## Crystals that contain tellurium with a given band gap

The search seeks, among 12 crystals that contain tellurium, one with a band gap of 0.48 eV to within 0.09 eV, calculating each candidate in turn with WC in GPAW. The crystal structures were relaxed beforehand with LDA.

The candidates, with their known mean atomic mass:

| candidate | structure | mean atomic mass (u) |
|---|---|---|
| ZnCd5Te6 | P3m1 | 116 |
| Cs4WTeO6 | P3 | 78 |
| Zn2TeSe | P3m1 | 84 |
| WMo2TeO12 | Imm2 | 43 |
| Mg3SiTe | Pmmm | 46 |
| Cd2Hg2Te2SeS | Pmm2 | 124 |
| Li2TeO3 | Cc | 32 |
| ZnCd3Te2Se2 | Cmm2 | 102 |
| Zn2Hg2Te2SeS | Pmm2 | 112 |
| ZnCd3Te3Se | R3m | 108 |
| ZnCd2Te2Se | Imm2 | 104 |
| Hg3SiTe | Pmmm | 151 |

For crystals that contain tellurium, earlier results indicate that the band gap mostly falls as the mean atomic mass rises: a higher mean atomic mass usually means a smaller band gap. This informs the selection.

The first calculation, of WMo2TeO12, yields 1.14 eV.

To lower the result, Cs4WTeO6, with a higher mean atomic mass of 78 u, is calculated next: 2.20 eV.

The result for Cs4WTeO6 moved away from the target, against the rule of thumb, so mean atomic mass is not the only factor. To lower the result, Hg3SiTe, with a higher mean atomic mass of 151 u, is calculated next: 0.00 eV.

From the last two results, a linear estimate gives a mean atomic mass of about 135 u. The closest candidate left is Cd2Hg2Te2SeS (124 u), which gives 0.00 eV.

Too low, so the search turns to a lower mean atomic mass, choosing ZnCd3Te2Se2 (102 u), which gives 0.54 eV.

The search ends here, as this crystal fulfils the requirement.